Here the search runs over 13 crystals that contain molybdenum, seeking a formation energy of 0.45 eV/atom within 0.10 eV/atom. We compute one candidate at a time, with PBE in ABINIT 10.8.3.

We already have the volume per atom for each candidate from previous calculations:

| candidate | structure | volume per atom (Å³) |
|---|---|---|
| W2MoSi6 | C222 | 13.59 |
| AgMo | CsCl type | 16.72 |
| NiRu2Mo | P-6m2 | 13.74 |
| Na2MoO4 | spinel | 13.98 |
| WMo | R-3m | 16.41 |
| Ru2Mo | cubic Laves | 15.01 |
| Al3Mo2 | I4/mmm | 15.49 |
| MoP | WC type | 14.58 |
| TaMo2B6 | R-3m | 8.97 |
| Li2HfMoO6 | R3 | 10.89 |
| HfTiMo2 | P2/m | 17.20 |
| MoSi2 | fluorite | 16.77 |
| RuMo | WC type | 14.78 |

For crystals that contain molybdenum, previous results suggest that the formation energy is mostly higher where the volume per atom is larger. The choice is guided by this.

We start with W2MoSi6, whose formation energy comes out as -0.34 eV/atom. Too low. The next candidate, Al3Mo2, has a larger volume per atom (15.49 Å³) and gives -0.10 eV/atom. Since this falls short, we choose a candidate with a larger volume per atom, namely MoSi2 (16.77 Å³). Its result is 0.35 eV/atom. This is the crystal we were looking for, and the search ends here.